The task is to find, among 12 films that contain hafnium, a crystal with a density of states near the Fermi level of 0.47 states/eV per atom, within 0.03 states/eV per atom. We calculate the density of states near the Fermi level for one candidate after another, with PBEsol in the unnamed code.

For reference, we list the mean nearest-neighbour distance of each candidate. These values come from earlier calculations.

```
candidate	crystal structure	film	mean nearest-neighbour distance (Å)
Hf2Pd(100)	I4/mmm	4.9 Å	2.79
HfTiSi3Ge(100)	C2	8.6 Å	2.56
Hf2Ge2SbAs(100)	–	8 Å, As at the surface	2.72
Hf6Al2CN(110)	C2/m	12.7 Å	2.32
Hf5Sn6Pb4(0001)	–	13 Å, Pb at the surface	2.94
Hf2TaSi2(100)	P4/mbm	16.9 Å	2.56
HfTi2N3(10-10)	P-3m1	10.6 Å	2.04
Hf2Cu(001)	I4/mmm	22.0 Å	2.79
Hf2Au(110)	I4/mmm	11.3 Å	2.87
HfNiSi2(100)	Pmn2_1	5.7 Å	2.42
Hf3P2(010)	Pnma	5.3 Å	2.57
Hf2CN(10-10)	P-3m1	8.2 Å	2.21
```

The choice is guided by what earlier results show for films that contain hafnium. Within this group, a larger mean nearest-neighbour distance mostly comes with a higher density of states near the Fermi level.

For Hf5Sn6Pb4(0001), the first crystal we calculate, the density of states near the Fermi level is 0.68 states/eV per atom. Since the value is too high, the next candidate should have a smaller mean nearest-neighbour distance. We take Hf2Ge2SbAs(100), with 2.72 Å, which gives 0.55 states/eV per atom. From a linear estimate based on the last two runs, the target should lie at a mean nearest-neighbour distance near 2.58 Å. The closest candidate left is Hf3P2(010), with 2.57 Å. Its result is 0.87 states/eV per atom. This result for Hf3P2(010) lies further from the target, which the rule of thumb did not predict. So the mean nearest-neighbour distance is only part of the picture, and we carry on. We are above the target, and a crystal with a smaller mean nearest-neighbour distance comes next: HfTi2N3(10-10), at 2.04 Å. Its result is 0.46 states/eV per atom. With this, the target of 0.47 states/eV per atom is met, and the search among the crystals ends.